On the biaxial strain in the (100) plane at which Co2PtIr (I-4m2) attains a set Fermi velocity

For Co2PtIr (I-4m2), the biaxial strain in the (100) plane is varied until the Fermi velocity equals 2.766 ×10⁵ m/s within 0.004 ×10⁵ m/s. All runs use PBEsol in GPAW. Only the settings -1, -0.5, 0, +0.5 and +1 % can be used for runs.

At 0 %, the first result is 2.751 ×10⁵ m/s. Too low. Since one run does not show which way to go, +1 % is tried next and gives 2.698 ×10⁵ m/s. A linear estimate from the last two runs puts the target near −0.28 %. The closest setting available is −0.5 %, which gives 2.768 ×10⁵ m/s. With this, the target of 2.766 ×10⁵ m/s is matched within the tolerance. The search ends here.

All runs described above are listed below in the order in which they were made.

| strain (%) | mean Fermi velocity (×10⁵ m/s) |
|---|---|
| 0 | 2.751 |
| 1 | 2.698 |
| −0.5 | 2.768 |